We look among 11 crystals of space group P3m1 that contain tin for one with a density of 10.677 g/cm³, within 0.100 g/cm³. The candidates are calculated one after the other with optB88-vdW, using CP2K. The mean atomic mass of each candidate is known already. The values are these:

```
candidate,mean atomic mass (u)
NbSn3Se3S5,71
WSnS4,72
Zr2MoSnS8,54
NbSnSe3S,80
Zr4Ge3Sn,88
Si3Ge5Sn3C,68
WSnSe4,103
GeSnSe2S2,69
Si4Ge3Sn,56
GeSnSeS3,61
AgAuPd2Sn,127
```

For crystals of space group P3m1 that contain tin, previous results indicate that the density is mostly higher where the mean atomic mass is higher. The search makes use of this when choosing the next crystal.

First, Zr2MoSnS8 is calculated, giving 4.146 g/cm³.

The result is below the target. We therefore move to a higher mean atomic mass and take AgAuPd2Sn (127 u), which gives 10.643 g/cm³.

This is the crystal that was sought, so the search stops after two runs.